Which of 12 films that contain iron has a maximum atomic spin moment of 1.887 μB, within 0.050 μB? The maximum atomic spin moment is calculated with PBEsol in the unnamed code, one candidate at a time. Candidates and their density of states near the Fermi level, known from earlier calculations:

| candidate | crystal structure | film | DOS within 0.2 eV of the Fermi level (states/eV per atom) |
|---|---|---|---|
| EuFe2As2(101) | I4/mmm | 11.0 Å | 1.496 |
| Fe3Sn(110) | Fm-3m | 6.3 Å | 0.964 |
| Fe5Ni2(100) | C2/m | 12.2 Å | 1.095 |
| Fe5Ni4Pt(110) | P4/mmm | 7.2 Å | 1.073 |
| FeCo8Ni3(10-10) | P-31m | 11.1 Å | 1.173 |
| FeRu2Pb(110) | Heusler | 6.6 Å | 1.198 |
| FeMoSi2(001) | – | 9 Å, Mo at the surface | 0.932 |
| FeNi2Pt2(10-11) | R-3m | 9.1 Å | 1.258 |
| FeCo2(001) | Cmcm | 8.1 Å | 1.031 |
| MnFe2Ni3B6(010) | – | 9 Å, Mn at the surface | 0.445 |
| Mn4Fe9Pd2(001) | – | 13 Å, Pd at the surface | 1.164 |
| FeGe(001) | P2_13 | 11.5 Å | 0.969 |

Earlier results show a pattern for films that contain iron. Those with a higher density of states near the Fermi level mostly also have a larger maximum atomic spin moment, which guides the next pick.

First: FeCo8Ni3(10-10), with a maximum atomic spin moment of 2.449 μB. Too high. Next comes Fe5Ni4Pt(110), with a lower density of states near the Fermi level of 1.073 states/eV per atom, giving 2.959 μB. For Fe5Ni4Pt(110), the result moved away from the target. Density of states near the Fermi level does not tell the whole story, so the search continues. Since the result is above the target, I moved to a lower density of states near the Fermi level and took FeMoSi2(001) (0.932 states/eV per atom), which gave 1.379 μB. A linear estimate gives a density of states near the Fermi level of about 0.977 states/eV per atom. The closest remaining candidate is FeGe(001), at 0.969 states/eV per atom, with 1.891 μB. This crystal is the one looked for, found after four runs.